# Tuning the mean nearest-neighbour distance of Mg2ZrTiS6 (R3) by strain along [11-20] under uniaxial stress

To find the strain along [11-20] under uniaxial stress that brings the mean nearest-neighbour distance of Mg2ZrTiS6 (R3) to 2.440 Å (within 0.001 Å), a series of PET-OMAD-S calculations was run in UPET 0.3.1. Only the following settings can be checked: -3, -2, -1 and 0 %.

A first calculation at 0 % returns 2.451 Å.
At this stage the value is too high. Given that stretching a crystal usually moves its atoms apart, −2 % is the setting to try. It returns 2.443 Å.
From the last two points, a linear estimate places the target at about −2.8 %. The run at −3 %, the closest setting, returns 2.439 Å.
The result meets the target (2.440 Å) within tolerance. Search complete.